Which of 9 crystals of space group Fm-3m that contain hydrogen has an elastic constant C11 of 86.5 GPa, within 3.0 GPa? The elastic constant C11 is calculated for one candidate at a time with MACE-MPA-0 in MACE 0.3.16.

Earlier calculations provide the mean nearest-neighbour distance for every candidate. These values are collected below.

<table>
<tr><th>candidate</th><th>mean nearest-neighbour distance (Å)</th></tr>
<tr><td>Cs2PtH6</td><td>2.007</td></tr>
<tr><td>Ca2OsH6</td><td>1.916</td></tr>
<tr><td>Na2PtH6</td><td>1.863</td></tr>
<tr><td>Cs2KScH6</td><td>2.343</td></tr>
<tr><td>K2PtH6</td><td>1.931</td></tr>
<tr><td>Cs2ScInH6</td><td>2.331</td></tr>
<tr><td>Ca2RuH6</td><td>1.905</td></tr>
<tr><td>Ca2FeH6</td><td>1.791</td></tr>
<tr><td>Rb2PtH6</td><td>1.963</td></tr>
</table>

Among crystals of space group Fm-3m that contain hydrogen, a larger mean nearest-neighbour distance has mostly gone together with a lower elastic constant C11 in earlier results, and the choice of candidates is guided by this.

We start with K2PtH6, which gives 36.9 GPa. This is too low, so a crystal with a smaller mean nearest-neighbour distance comes next: Ca2FeH6, whose mean nearest-neighbour distance is 1.791 Å. It gives 154.8 GPa. A straight line through the last two results puts the target at a mean nearest-neighbour distance of about 1.872 Å. Of the crystals left, Na2PtH6 comes nearest, with 1.863 Å, and gives 56.5 GPa. The search ends here without a match for the target of 86.5 GPa. The results obtained so far, read alongside the guiding rule, indicate that the wanted crystal should have a mean nearest-neighbour distance between 1.791 Å and 1.863 Å. No candidate that remains untried has a mean nearest-neighbour distance in this interval. Of the crystals computed, Na2PtH6 came closest, with a value of 56.5 GPa.